Matching a prescribed basal-plane phonon-limited resistivity at 300 K within crystals that contain silicon

Among 11 crystals that contain silicon, one with a basal-plane phonon-limited resistivity at 300 K of 41 μΩ cm within 2 μΩ cm is sought. Candidates are calculated one after another using PBEsol in the unnamed plane-wave code.

The table below lists the Fermi velocity of each candidate, taken from earlier calculations.

```
candidate,structure,mean Fermi velocity (×10⁵ m/s)
WMoSiC,P3m1,4.468
VSiGe,I4mm,4.915
CaSi2,R-3m,4.099
TaSiC2,R-3m,6.715
TaSiC2,P3m1,3.354
HfNbSi2,P4/mmm,3.994
Pt2Si,I4/mmm,10.518
BaSi2,CdI2 type,5.897
SrSi2,CdI2 type,6.206
SrSi2,R-3m,4.444
CaSi2,CdI2 type,6.495
```

For crystals that contain silicon, previous results show a lower basal-plane phonon-limited resistivity at 300 K in most cases where the Fermi velocity is higher. This relation directs the search.

The initial calculation, for TaSiC2 (P3m1), yields 71 μΩ cm.

The value lies above the target. The search therefore moves to SrSi2 (CdI2 type), with a higher Fermi velocity of 6.206 ×10⁵ m/s, and obtains 19 μΩ cm.

Joining the two latest results by a straight line gives a Fermi velocity of roughly 4.999 ×10⁵ m/s for the target. Among those left, VSiGe (4.915 ×10⁵ m/s) is nearest, and its result is 11 μΩ cm.

For VSiGe, the value departs from the target rather than approaching it. The Fermi velocity thus accounts for only part of the variation, and further candidates are needed. Since the result is too low, HfNbSi2 is chosen next for its lower Fermi velocity (3.994 ×10⁵ m/s). Its calculation yields 63 μΩ cm.

Following a straight line through the two most recent results leads to a Fermi velocity near 4.384 ×10⁵ m/s. The next candidate is therefore SrSi2 (R-3m), at 4.444 ×10⁵ m/s, giving 39 μΩ cm.

This crystal is therefore the one sought, and the search ends.